At which biaxial strain in the (001) plane does ZnTe (zinc blende) reach a phonon-limited hole mobility at 300 K in the strained plane of 467.1 cm²/(V s), within 10.0 cm²/(V s)? I worked this out with PBEsol calculations in Quantum ESPRESSO. The mobility also draws on other calculations: HSE06 bands from VASP, and GGA electron–phonon couplings from Quantum ESPRESSO. For the setting itself, the options are limited to -3.6, -2.4, -1.2 and 0 %.

At 0 %, the first result was 167.5 cm²/(V s).

After the first result came back too low at an end of the range, the search could only go one way. -2.4 % was next in line and returned 363.6 cm²/(V s).

Drawing a straight line through the last two results puts the target near -3.7 %, so I went to the closest setting, -3.6 %, and got 464.6 cm²/(V s).

With that, the target of 467.1 cm²/(V s) is met within the tolerance, and the search is done.